Setting the volume per atom of Ti (hcp) by strain along [1-100] under uniaxial stress

For Ti (hcp), we look for the strain along [1-100] under uniaxial stress that brings the volume per atom to 17.39 Å³, to within 0.01 Å³, using PBE calculations in VASP 6.6.1. For this, the options are 0, +0.5, +1 and +1.5 %, with nothing outside that list.

The search opens with a run at 0 %. The result is 17.30 Å³. The value so far is too low. Since stretching a crystal usually gives it more volume, the next run uses +0.5 %, which gives 17.33 Å³. The last two runs, joined by a straight line, suggest about +1.50 %. At +1.5 %, the nearest setting on offer, the result is 17.39 Å³. Close enough to 17.39 Å³, so no further runs are needed.

The table below lists every run described above, in the order in which it was made.

| strain (%) | volume per atom (Å³) |
|---|---|
| 0 | 17.30 |
| 0.5 | 17.33 |
| 1.5 | 17.39 |